### Dependence of the band gap of Zr3HfO8 (P-4m2) on strain along [001] under uniaxial stress

The aim is to find the strain along [001] under uniaxial stress at which the band gap of Zr3HfO8 (P-4m2) reaches 3.82 eV, within 0.01 eV. Calculations with PBE in VASP are used to answer this. Because the runs were restricted to -3, -2, -1 and 0 %, intermediate settings are not considered here.

A first calculation is made at 0 % and gives 4.11 eV. Because the opening run at the extreme end of the range already produced a value above the target, the search could move in one direction only. At -1 % the result was 4.02 eV. According to a linear estimate from the last two runs, the target lies at about -3.2 %. A run at the nearest available setting, -3 %, gives 3.82 eV. In total three runs were needed, as this result falls within the tolerance.